Take NaNb4O5F (P4/mmm). We change its biaxial strain in the (001) plane until the strain normal to the plane is -0.594 %, within 0.100 %. The calculations are PBEsol, done in VASP. Nothing between the listed points is computed. The available settings are -2, -1, +1 and +2 %.

First try: +2 %. That gives -1.085 %. The value came out too low. What we know is that a crystal that is stretched in a plane usually gets thinner across it. So +1 % is the sensible next step. It gives -0.546 %. This meets the target -0.594 % within the tolerance. No more runs are needed. An interpolation between the runs puts exactly -0.594 % at roughly +1.09 %.